### Biaxial strain in its plane needed for the target mean nearest-neighbour distance of TaTeS (single layer)

We look for the biaxial strain in its plane at which TaTeS (single layer) has a mean nearest-neighbour distance of 2.5942 Å, within 0.0005 Å. All runs use SevenNet-0 in SevenNet. At present, runs can be done only at 0, +1, +2 and +4 %.

Run 1 at 0 % gives 2.5841 Å. The value so far is too low. Since stretching a crystal usually moves its atoms apart, the next run used +2 %, which gave 2.5882 Å.

A linear estimate from the last two runs puts the target near +4.9 %. We run at +4 %, the closest available setting, and get 2.5942 Å. The result meets the target of 2.5942 Å within tolerance, and the search is complete.